## Screening crystals of three elements by mean nearest-neighbour distance

Among 14 crystals of three elements, we look for one with a mean nearest-neighbour distance of 1.64 Å, to within 0.04 Å. Candidates are calculated one after another with MACE-MPA-0+D3(BJ) in MACE 0.3.16.

The mean atomic mass is already known for each candidate and is listed below.

| candidate | mean atomic mass (u) |
|---|---|
| LuAlO3 (Cm) | 50 |
| Al3B5N8 (Amm2) | 15 |
| ZnGe3O7 (C2) | 36 |
| TaFeSb (half-Heusler) | 120 |
| ZrHfO4 (Pc) | 56 |
| LiCuO (I4/mmm) | 29 |
| Ga8As5P3 (P2) | 64 |
| MoTeSe (P-6m2) | 101 |
| SnSiO4 (I4_1md) | 35 |
| TaSbO5 (Amm2) | 55 |
| Al4CO4 (Cmc2_1) | 20 |
| WTeS (P6_3mc) | 114 |
| TiSi2O6 (C2) | 22 |
| NaBiO3 (R-3) | 56 |

Earlier results for crystals of three elements show that those with a higher mean atomic mass mostly have a larger mean nearest-neighbour distance. This guides the choice of the next candidate.

MoTeSe is calculated first and gives 2.63 Å. Too high, so a lower mean atomic mass is chosen: Al3B5N8, at 15 u. Result: 1.52 Å. Fitting a straight line to the last two results gives a mean atomic mass of roughly 24 u. Of those left, TiSi2O6 (22 u) is nearest, and its value is 1.65 Å. This is the crystal that was looked for. The search took three runs.